One at a time, candidates from 10 crystals that contain scandium are calculated with PBE in VASP, until one shows an effective electron mass of 0.248 mₑ within 0.040 mₑ. For each candidate, the minimum direct gap is already known from earlier calculations:

```
candidate           minimum direct gap (eV)
Sc2SnPbO6 (R3)                         2.33
Sc4Al2InN7 (R3m)                       1.67
CsK2ScV2O8 (P-3m1)                     3.17
Y2ScInN4 (Cm)                          1.37
Sc3Zn2InO8 (Cm)                        2.23
ScZn3InO6 (R3m)                        1.28
ScInO3 (Cm)                            2.34
CaSc2ZrO6 (R32)                        3.15
YScInN3 (Pm)                           1.31
La3ScCl4O4 (I4mm)                      4.12
```

Among crystals that contain scandium, a larger minimum direct gap has mostly gone with a larger effective electron mass in earlier results, and the search uses this as a guide.

First, YScInN3 is calculated. Its effective electron mass is 0.468 mₑ.

That is too high, so a crystal with a smaller minimum direct gap comes next: ScZn3InO6, whose minimum direct gap is 1.28 eV. It gives 0.221 mₑ.

That matches the target of 0.248 mₑ, and the search stops with this crystal.